The density of CoNiSiGe (P2_1) should come to 7.620 g/cm³, within 0.005 g/cm³. The question is which biaxial strain in the (100) plane achieves this, and PET-OMat-S calculations in UPET 0.3.1 settle it. The calculations could be run only at -1.5, -1, -0.5 and 0 %.

The search begins at 0 %, which gives 7.584 g/cm³.

The result is too low. Basic physics says that stretching a crystal usually lowers its density. This makes −1 % the sensible next setting. It returns 7.652 g/cm³.

Following a straight line through the last two points leads to about −0.53 %. The nearest setting on offer is −0.5 %, and it yields 7.619 g/cm³.

It lies within the tolerance of the target. No further run is needed.

The runs are gathered in the table that follows. Their order matches the order in which they were made.

```
strain (%)  density (g/cm³)
0                     7.584
−1                    7.652
−0.5                  7.619
```